HSE06 calculations in PySCF are run on 9 crystals that contain indium, one at a time, until one shows a minimum direct gap of 1.2 eV within 0.1 eV. Structure relaxation had been done beforehand with PBE+D3(BJ).

The mean atomic mass of each candidate is known in advance and given below.

| candidate | structure | mean atomic mass (u) |
|---|---|---|
| In2TeSe | R3m | 109.1 |
| Ga3InSe4 | P3m1 | 80.0 |
| InAgCl4 | C2/m | 60.7 |
| In4Se3S | R3m | 91.0 |
| InS | C2/m | 73.4 |
| Ga3InTe4 | P3m1 | 104.3 |
| Ga3InS4 | P3m1 | 56.5 |
| InSe | P-6m2 | 96.9 |
| In2SbI | P6_3mc | 119.6 |

The choice follows a trend from earlier results for crystals that contain indium: where the mean atomic mass is higher, the minimum direct gap is mostly smaller.

In2TeSe is calculated first and gives 0.5 eV.

This is too low, so the next candidate has a lower mean atomic mass: In4Se3S, at 91.0 u. It gives 0.7 eV.

The value is too low. Moving to a lower mean atomic mass, we take Ga3InSe4, whose mean atomic mass is 80.0 u, and obtain 1.2 eV.

With this result, the crystal fits the target of 1.2 eV, and no further candidates are needed. The search took three runs.